The question here is which strain along [001] under uniaxial stress brings the density of Fe3CoB4 (Pm) to 7.088 g/cm³ within 0.005 g/cm³. It is answered with PBE calculations in VASP 6.6.1. At settings other than -2, -1, 0, +1 and +2 %, no runs could be done.

The search begins at 0 %, and the result there is 7.073 g/cm³. Up to this point the value was too low. It is known that stretching a crystal usually lowers its density, so the search moved to −2 % and obtained 7.124 g/cm³. From a straight line through the last two runs, the target should be reached near −0.6 %. The run at −1 %, the nearest available setting, gives 7.098 g/cm³. Settings −1 % and 0 % are neighbours, and their results bracket 7.088 g/cm³. Since neither result falls within the tolerance, no setting was found. The closest result, 7.098 g/cm³, belongs to −1 %. A linear estimate places the target at about −0.6 %.